**Screening crystals that contain oxygen for a target band gap**

This brief records a search among 16 crystals that contain oxygen for a band gap of 1.24 eV (tolerance 0.10 eV). Each candidate is calculated in turn with the unnamed code at the LDA level. Prior to these calculations, all structures were relaxed using PBE. The candidates and their mean atomic mass, which is already known, are given below.

```
candidate  structure  mean atomic mass (u)
NaNO3           R-3c                 17.00
CoSb2O4     P4_2/mbc                 52.35
Mg2ZnCdO4       Amm2                 36.30
Ti3VO8          P2/m                 26.88
Mg2ZnHgO4       Amm2                 47.32
Mg2ZnGeO4       Amm2                 31.33
Ti3TaO8         P2/m                 37.71
LiNO3           R-3c                 13.79
ZnSnO3           R3c                 46.42
CaSnB2O6         R-3                 27.64
AgNO3           R-3c                 33.97
Sr4V3O10      I4/mmm                 39.02
Mg2ZnCuO4       Amm2                 30.19
SrSnB2O6         R-3                 32.39
MgSnB2O6         R-3                 26.06
Ti3Se2O4          C2                 40.62
```

In earlier results for crystals that contain oxygen, the mean atomic mass and the band gap mostly move in opposite directions, so that a higher mean atomic mass tends to accompany a smaller band gap. This informs the choice of candidate.

The search starts with CaSnB2O6, and the result is 3.55 eV.

The value lies above the target. Moving to a higher mean atomic mass, the next choice is ZnSnO3 (mean atomic mass: 46.42 u), with the result 0.98 eV.

The result is too low, so a crystal with a lower mean atomic mass is taken next: Ti3Se2O4, with a mean atomic mass of 40.62 u. It gives 1.31 eV.

Since the value is sufficiently close to the target of 1.24 eV, this is the crystal that was being looked for. The search required three runs.